# Finding the wanted net spin moment per atom among crystals that contain platinum

Among 12 crystals that contain platinum, I look for one with a net spin moment per atom of 0.68 μB, within 0.05 μB, calculating one candidate at a time with revPBE in FLEUR MaX-R8.1. For the structures, I rely on relaxations done with PBEsol before the present calculations. Earlier calculations give the density of states near the Fermi level for each candidate, listed below.

| candidate | DOS within 0.2 eV of the Fermi level (states/eV per atom) |
|---|---|
| Ni5Pt (P-3m1) | 1.570 |
| VPt3 (Cu3Au type) | 1.065 |
| NiCuPt (P3m1) | 1.159 |
| CoNiPt2 (I-4m2) | 1.143 |
| MnNiPtRu (Pmmm) | 1.078 |
| Fe2Ni5Pt (P4/mmm) | 0.761 |
| MnCoCuPt (Pmmm) | 0.971 |
| CoNiPtRu (Pmmm) | 1.526 |
| MnNi6Pt (Pmm2) | 1.330 |
| FePt (P4/mmm) | 0.618 |
| MnCoPdPt (Pmmm) | 1.092 |
| Fe5Pt (P-3m1) | 1.033 |

For crystals that contain platinum, earlier results show the net spin moment per atom mostly falling as the density of states near the Fermi level rises. I use this to pick the next candidate. My first calculation is for Ni5Pt and gives 0.57 μB. Since the result lies below the target, I pick MnNi6Pt, whose density of states near the Fermi level is lower at 1.330 states/eV per atom. It gives 0.93 μB. Going by a straight line through the last two results, the target lies near a density of states near the Fermi level of 1.497 states/eV per atom. The closest remaining candidate is CoNiPtRu, at 1.526 states/eV per atom, which gives 0.70 μB. This lies within the tolerance, so the search ends with this crystal after three runs.